One candidate at a time, PBE calculations in GPAW 26.7.0 give the band gap of 13 crystals that contain gallium, until one reaches 1.133 eV within 0.090 eV. Before the calculations, each structure was relaxed with PBEsol. The table lists the known mean atomic mass of every candidate.

| candidate | structure | mean atomic mass (u) |
|---|---|---|
| GaAlAs2 | Cm | 61.6 |
| AlGaIn2P4 | Pm | 56.3 |
| YAlGaInN4 | Cm | 44.6 |
| Al3Ga3As4P2 | P3m1 | 54.3 |
| Sc2GaInN4 | P3m1 | 41.3 |
| Al5GaAs6 | P3m1 | 54.5 |
| GaAlN2 | Pmn2_1 | 31.2 |
| AlGaBi2 | R3m | 128.7 |
| AlGa7Sb2As6 | Pm | 75.5 |
| ScGaIn2Sb4 | P3m1 | 103.9 |
| AlGa2In3P6 | C2 | 58.1 |
| Y2Al3GaN6 | P1 | 34.4 |
| Ga3As2N | P3m1 | 62.2 |

In crystals that contain gallium, earlier results link a higher mean atomic mass mostly to a smaller band gap. This trend guides which candidate comes next. First, AlGa7Sb2As6 is calculated: 0.000 eV. Too low, so we move to a lower mean atomic mass: Sc2GaInN4, with 41.3 u, gives 1.542 eV. A straight line through the last two points meets the target at a mean atomic mass of about 50.4 u, so Al3Ga3As4P2 (54.3 u) is next. It gives 1.110 eV. The result is within tolerance, and the search ends with this crystal after three runs.